**The minimum direct gap of SiO2 (P6_222) as a function of biaxial strain in the (0001) plane**

We look for the biaxial strain in the (0001) plane that brings the minimum direct gap of SiO2 (P6_222) to 5.700 eV, to within 0.005 eV, calculating with PBE in VASP. Calculations were possible only at -2, -1, 0, +1 and +2 %.

The first run, at 0 %, gives 5.729 eV. This is too high, but a single point does not show the direction, so we make a second run at +2 %. The result is 5.752 eV. Going by a straight line through the last two runs, the target lies at about −2.5 %. So the next run is at −2 %, the nearest possible setting, which gives 5.656 eV. The runs at −2 % and 0 % lie on either side of the target, so we go to −1 % between them, which gives 5.698 eV. With this result inside the tolerance, we can stop the search.